# Setting the uniaxial stress of BaSrTi2O6 (Fm-3m) through control of strain along [001] under uniaxial stress

The aim is to find the strain along [001] under uniaxial stress that brings the uniaxial stress of BaSrTi2O6 (Fm-3m) to -4.3 GPa within 0.4 GPa, using PET-OMat-S calculations performed in UPET. The available runs are restricted to the settings -1.6, -0.8, +0.8 and +1.6 %.

Starting at +1.6 %, the calculation returns 3.5 GPa.

As the current value is too high and more stretching needs more tensile stress, the search moves to +0.8 %. The result there is 1.8 GPa.

A linear estimate from the last two runs places the target near -2.07 %. The closest setting available, -1.6 %, yields -4.2 GPa.

With this result the target of -4.3 GPa is met within the tolerance, and the search ends.